The thickness of a film with (10-10) faces is sought at which the density of states near the Fermi level of Nb2C (CdI2 type) reaches 1.030 states/eV per atom, within 0.020 states/eV per atom. This is answered by calculations with PBEsol in FLEUR MaX-R8.1. Calculations can be carried out at 5.4, 8.1, 10.8 and 13.5 Å, and at no other settings.

First, 13.5 Å is tried. It gives 0.655 states/eV per atom. Too low a value was returned by the first run. That run had been made at an extreme setting. For this reason the remaining candidates all lie on one side, and 8.1 Å is taken next. The result is 0.874 states/eV per atom. Moving on in the same direction, 5.4 Å is tried. It gives 1.038 states/eV per atom. This is within the tolerance, and the search ends.